The aim of this search is to find which of 12 crystals that contain selenium has an elastic constant C44 of 5.65 GPa, within 1.00 GPa. The elastic constant C44 is calculated with SevenNet-0 in SevenNet for one candidate at a time. The following table collects the formation energy of every candidate, taken from earlier calculations.

```
candidate	formation energy (eV/atom)
GaAuTeSe (R3m)	-0.2992
InAuTeSe (R3m)	-0.2836
Sn2SeS (R-3m)	-0.4239
AlAuTeSe (R3m)	-0.3770
Mg4Se3S (P-43m)	-1.2911
MgInAsSe (R3m)	-0.6930
Mg4TeSe3 (P3m1)	-1.1484
GaInSe3 (R3c)	-0.4137
Hg2SeS (P3m1)	-0.1641
ZrZnCu2Se4 (I-42m)	-0.6202
Cd5Te4Se (R3m)	-0.5060
MgPbSeS (R3m)	-0.9012
```

For crystals that contain selenium, it is known from earlier results that the formation energy and the elastic constant C44 mostly move in opposite directions: those with a higher formation energy tend to have a lower elastic constant C44. This served as a guide in choosing. For Mg4TeSe3, the first candidate, the elastic constant C44 is 13.59 GPa. This is too high, so a crystal with a higher formation energy is tried next: MgPbSeS, whose formation energy is -0.9012 eV/atom. It gives 29.13 GPa. Against the rule of thumb, MgPbSeS lies further from the target than the previous candidate. Evidently the formation energy is not all that counts, and further candidates are considered. Since the result lies above the target, the next candidate should have a higher formation energy. This is InAuTeSe, with -0.2836 eV/atom, and its calculation gives 3.34 GPa. The last two results define a straight line that reaches the target at a formation energy of about -0.3389 eV/atom. Of the candidates not yet calculated, AlAuTeSe (-0.3770 eV/atom) is closest, and its result is 5.58 GPa. This value meets the target within the tolerance, so this crystal is the one being looked for.